### A screen of sheets that contain selenium for a chosen band gap

Using PBEsol+D3 in SIESTA 5.4.2, we calculate the band gap of 15 sheets that contain selenium one by one until a value of 2.547 eV, within 0.070 eV, is found.

For each candidate, the mean nearest-neighbour distance from earlier calculations is given in the table below.

| candidate | form | mean nearest-neighbour distance (Å) |
|---|---|---|
| AlGa10InTe10Se2 | single layer | 2.5460 |
| In3Se2S | single layer | 2.5919 |
| GaSe | single layer | 2.4482 |
| AlGa5Te5Se | single layer | 2.5290 |
| Ga2SeS | parallel, S over Se | 2.4031 |
| In2TeSe | 2 layers | 2.7374 |
| Bi2Sb2Te3Se3 | single layer | 2.9072 |
| SnSe2 | 2 layers | 2.7389 |
| Ga4SeS3 | single layer | 2.3613 |
| Bi2Se3 | single layer | 2.9010 |
| Ga5InTe5Se | single layer | 2.5654 |
| Sn4Te3SeS4 | 2 layers | 2.7158 |
| In4Se3S | 2 layers | 2.6076 |
| BiSbSe3 | parallel, Se over Sb | 2.8700 |
| ZnSnSe2 | 2 layers | 2.5647 |

Among sheets that contain selenium, a larger mean nearest-neighbour distance has mostly gone together with a smaller band gap in earlier results, and the choice of candidates is guided by this.

The first candidate is In4Se3S, with a band gap of 1.174 eV.

The value falls short of the target, so we turn to a smaller mean nearest-neighbour distance and calculate Ga4SeS3 (2.3613 Å), which yields 2.540 eV.

This crystal matches the target of 2.547 eV within the tolerance and is the one that was looked for.